Biaxial strain in the (11-20) plane as a control on the density of Ti2Co2NiSi4 (P3m1)

The question here concerns Ti2Co2NiSi4 (P3m1): for what biaxial strain in the (11-20) plane is its density equal to 5.26 g/cm³, within 0.01 g/cm³? I address it with PBEsol, as implemented in VASP. The available data are limited to the settings -1.5, -0.75, 0, +0.75 and +1.5 %.

I started the search at 0 %, where the value comes out as 5.19 g/cm³. The value so far is too low. Since stretching a crystal usually lowers its density, I move to -0.75 %, which gives 5.23 g/cm³. A straight line through the last two runs reaches the target at about -1.31 %. The nearest available setting is -1.5 %, and there I obtain 5.26 g/cm³. With 5.26 g/cm³ at -1.5 %, the target is reached, after three runs in all.